**Locating the biaxial strain in the (0001) plane at which ZrW3Se4S4 (P-6m2) attains a given strain normal to the plane**

For ZrW3Se4S4 (P-6m2), the biaxial strain in the (0001) plane is sought at which the strain normal to the plane equals 1.15 % to within 0.10 %. The calculations employ PBE+D3(BJ) and were run in VASP 6.6.1. Calculations can be carried out only at the following settings: -2.4, -1.2, +1.2 and +2.4 %.

The initial run was made at +2.4 % and produced -1.02 %. The value obtained so far is too low. Since a crystal that is stretched in a plane usually gets thinner across it, the next run was made at +1.2 %, which gives -0.52 %. On a straight-line estimate through the last two results, the target lies at about -2.8 %. The next run was therefore made at -2.4 %, the nearest possible setting, and gave 1.16 %. This value agrees with the target of 1.15 % within the tolerance, and the search ends here.

For reference, all runs reported so far are summarised in the table below, in order of execution.

```
strain (%)	normal strain (%)
2.4	-1.02
1.2	-0.52
-2.4	1.16
```